Finding the pressure that gives TiNbCl6 (Fm-3m) a chosen volume per atom

This section looks for the pressure at which TiNbCl6 (Fm-3m) has a volume per atom of 27.81 Å³. A deviation of 0.09 Å³ is allowed. The calculations use PBE in CP2K. The set of possible settings is 0, 1, 2 and 4 GPa, and no others can be run.

The first run, at 0 GPa, gives 28.33 Å³. So far the result is too high. Since pressure lowers the volume per atom, the next setting should be 2 GPa. The run with 2 GPa gives 27.34 Å³.

I drew a straight line through the last two results. It meets the target at about 1.1 GPa. The nearest setting is 1 GPa, which gives 27.81 Å³. At 1 GPa, the value is 27.81 Å³. This counts as a match for 27.81 Å³. In total, three runs were made.